The aim here is to find the pressure that gives CaSO4 (F-43m) a lattice parameter a of 8.35 Å within 0.01 Å. All calculations were done with PBEsol+D3 in GPAW 26.7.0. Only 0, 1, 2 and 3 GPa can be used as settings.

I started at 0 GPa, which gives 8.46 Å. I found the value to be too high. As pressure usually shortens the lattice parameters, the next setting to try was 2 GPa, and it gave 8.35 Å. That is close enough to the target of 8.35 Å, and no further runs were needed.